Target electronic permittivity of Tl2SnCl6 (Fm-3m) and the biaxial strain in the (001) plane that yields it

Calculations with PBEsol in VASP determine at which biaxial strain in the (001) plane the electronic permittivity of Tl2SnCl6 (Fm-3m) comes to 4.025 within 0.006. The available settings are limited to -1.5, -0.75, 0, +0.75 and +1.5 %.

A first run at 0 % gives a value of 4.055.

Since one run alone does not reveal the direction and the value is too high, we try +0.75 % next and obtain 4.023.

The search therefore ends after two runs, since the result falls within the tolerance.